### A search of crystals of two elements by maximum atomic spin moment

The question is which of 10 crystals of two elements has a maximum atomic spin moment of 0.648 μB, within 0.070 μB. I calculated the maximum atomic spin moment for one candidate at a time, with vdW-DF-C09 in SIESTA.

From earlier calculations we have the density of states near the Fermi level for each candidate:

| candidate | structure | DOS within 0.2 eV of the Fermi level (states/eV per atom) |
|---|---|---|
| Ni4N | Pm-3m | 1.6 |
| Fe3Si | Cu3Au type | 0.9 |
| MnTe | NiAs type | 0.9 |
| VAu3 | Cu3Au type | 0.9 |
| CoCu3 | P4/mmm | 0.9 |
| Fe3Co | P4/mmm | 0.6 |
| CrSb2 | Pnnm | 0.6 |
| FeNi3 | Cu3Au type | 0.7 |
| CoPt | P4/mmm | 1.1 |
| CoMo3 | P4/mmm | 1.2 |

Earlier results for crystals of two elements show that those with a higher density of states near the Fermi level mostly have a smaller maximum atomic spin moment. I used that to choose among the candidates.

I started with VAu3, which gives 2.776 μB.

That is too high. So the next candidate has a higher density of states near the Fermi level: Ni4N, at 1.6 states/eV per atom. It gives 0.617 μB.

That matches the target of 0.648 μB. The search ends with this crystal, after two runs.